The question is at which thickness of a film with (100) faces the minimum direct gap of Mg5Te3Se2 (C2/m) equals 1.65 eV, to within 0.02 eV. It is answered by PBEsol+D3 calculations carried out in GPAW 26.7.0. The geometries are those obtained from an earlier relaxation with r2SCAN. Runs are available only at the following settings: 4.6, 9.2, 13.7 and 18.3 Å.

At 9.2 Å, the calculated value is 1.56 eV.

This is below the target. One run does not show in which direction to move, so a second run is made at 4.6 Å. It gives 1.65 eV.

The result agrees with the target of 1.65 eV within the tolerance. The search is complete after two runs.